This section determines the biaxial strain in the (0001) plane at which the in-plane stress of CaLi4CdGe2 (R-3m) reaches 1.4 GPa, within 0.1 GPa. The question is answered by calculations with PBE in GPAW 26.7.0. The set of permitted settings comprises -2, -1, +1 and +2 % and nothing beyond these.

At -1 %, the first run produces a value of -0.8 GPa. The result so far is too low. The relation that more stretching needs more tensile stress determines the side on which the search continues, and the calculation at +2 % yields 1.4 GPa. With this result the target of 1.4 GPa is met within the tolerance, and the search is complete.